## Selecting from point defects in crystals that contain selenium a crystal of given gap between filled and empty levels

The question here is which of 15 point defects in crystals that contain selenium has a gap between filled and empty levels of 1.46 eV, within 0.10 eV. The gap between filled and empty levels is calculated with HISS in the unnamed code, for one candidate at a time. As a starting point, the following table lists the distance to the site's neighbours for each candidate, as known from earlier calculations.

| candidate | crystal structure | defect | mean distance to neighbours (Å) |
|---|---|---|---|
| SrAgBiSe3 | P2_1/m | Sn-doped, cell of 24 atoms | 2.88 |
| Zn3Cd2Se4S | R3m | Mg-doped, cell of 40 atoms | 2.48 |
| InCuSe2 | I-42d | 25% Sb | 2.75 |
| MgMnCr4Se8 | F-43m | Ti-doped, cell of 28 atoms | 2.61 |
| Sc2Se3 | R-3 | Sn-doped, cell of 40 atoms | 2.80 |
| Bi2SeO2 | I4/mmm | As-doped, cell of 45 atoms | 1.92 |
| MgSe | zinc blende | S-doped, cell of 54 atoms | 2.48 |
| InAgSe2 | I-42d | S-doped, cell of 40 atoms | 2.52 |
| MgPSe3 | – | S-doped, sheet, cell of 40 atoms | 2.02 |
| Cd5HgSe5S | R3 | Mg-doped, cell of 24 atoms | 2.56 |
| PbSe2 | I4/mcm | S-doped, cell of 24 atoms | 2.21 |
| Cu2ZnSnSe4 | I-42m | Nb-doped, cell of 40 atoms | 2.48 |
| CdHg2Se2S | Cmc2_1 | As-doped, cell of 36 atoms | 2.64 |
| SnPb3Se4 | Pmn2_1 | Ge-doped, cell of 32 atoms | 3.01 |
| GaCuSe2 | I-42d | Cr-doped, cell of 32 atoms | 2.56 |

Earlier results for point defects in crystals that contain selenium show that those with a larger distance to the site's neighbours mostly have a smaller gap between filled and empty levels. This guides the choice among the candidates. For the first candidate, Cr-doped GaCuSe2, the gap between filled and empty levels is found to be 1.27 eV. As the last result is too low, we move to S-doped InAgSe2, whose distance to the site's neighbours is smaller at 2.52 Å, and obtain 1.48 eV. With this value inside the tolerance, the crystal in question has been found.